**Finding the biaxial strain in the (10-10) plane that gives Ga2InCuO4 (P-6m2) the volume per atom we want**

Our task is to find the biaxial strain in the (10-10) plane at which Ga2InCuO4 (P-6m2) has a volume per atom of 11.67 Å³, within 0.03 Å³. We shall do this by running PBEsol calculations in VASP 6.6.1. Runs are possible at -1.6, -0.8, 0, +0.8 and +1.6 %, and at no other settings in between or beyond these.

Starting at +0.8 %, we obtain 11.95 Å³.

So far the value is too high. Since stretching a crystal usually gives it more volume, the next setting to try is -0.8 %, which gives 11.69 Å³. This is within the tolerance, so the search ends here.